Target: a mean nearest-neighbour distance of 2.2045 Å for TaNbC2 (R-3m), with a tolerance of 0.0006 Å. The setting to vary is the pressure, and the calculations use AM05 in VASP 6.6.1. The settings available for the runs are 0, 1.5, 3 and 6 GPa, and no others.

The first run, at 0 GPa, gives 2.2168 Å. So far the result is too high. We know that pressure usually brings the atoms closer together, so the next run uses 3 GPa. It gives 2.2104 Å. The linear estimate from the last two runs puts the target near 5.8 GPa. We run at 6 GPa, the closest setting available, and get 2.2043 Å. The result matches the target within the tolerance, so we stop here.